## Target density among crystals of three elements

Among 9 crystals of three elements, we look for one with a density of 6.32 g/cm³ within 0.09 g/cm³. The density is calculated for one candidate at a time with PBEsol in Quantum ESPRESSO.

The table gives the known mean atomic mass for every candidate.

| candidate | structure | mean atomic mass (u) |
|---|---|---|
| GaBP2 | R3m | 35.62 |
| KScS2 | R-3m | 37.04 |
| CsTiF3 | cubic perovskite | 47.55 |
| Y3NbO7 | Cmcm | 42.87 |
| MgSiSe3 | R3c | 57.86 |
| Hf2GeO6 | C222 | 58.40 |
| Na6ZnSe4 | P6_3mc | 47.20 |
| Al4As3P | Cm | 45.46 |
| AlIn2As3 | P-3m1 | 80.23 |

The choice of candidates is guided by earlier results for crystals of three elements. In these, the density is mostly higher when the mean atomic mass is higher. The search starts with GaBP2, which gives 3.79 g/cm³. Since the value is too low, MgSiSe3 is taken next for its higher mean atomic mass of 57.86 u. The result is 4.58 g/cm³. The value lies below the target. The next choice is AlIn2As3, with a higher mean atomic mass of 80.23 u. It gives 6.31 g/cm³. This crystal is the one that was sought. Its value matches the target of 6.32 g/cm³ within the tolerance.